Finding the biaxial strain in the (001) plane that gives TiNbGa2 (Pmmm) the wanted Fermi velocity

The goal is a Fermi velocity of 4.73 ×10⁵ m/s for TiNbGa2 (Pmmm), within 0.02 ×10⁵ m/s. We vary the biaxial strain in the (001) plane and calculate each setting with PBEsol in Quantum ESPRESSO. The workflow accepts only -2.25, -1.5, -0.75 and 0 % as settings, so the answer has to come from this list.

At 0 %, the first calculation yields 4.63 ×10⁵ m/s. We begin at the edge of the range and get a value that is too low. This leaves one direction open, so we continue with -0.75 % and obtain 4.73 ×10⁵ m/s. This meets the target of 4.73 ×10⁵ m/s within the tolerance, which ends the search after two runs.